At which biaxial strain in the (001) plane does the minimum direct gap of LaB3O6 (C2/c) reach 7.96 eV, within 0.01 eV? We answer this with HSE06@PBE calculations in GPAW 26.7.0. All structures had first been relaxed using PBEsol. Calculations can be done at -1.2, 0, +1.2 and +2.4 % only.

First run: 0 %, giving 8.01 eV. The result exceeds the target. With one point the direction is unknown, so we try -1.2 %, which gives 8.05 eV.

A linear estimate from the last two runs puts the target near +1.5 %. We run at +1.2 %, the closest setting, and get 7.96 eV. The result meets the target of 7.96 eV within the tolerance. The search ends after three runs.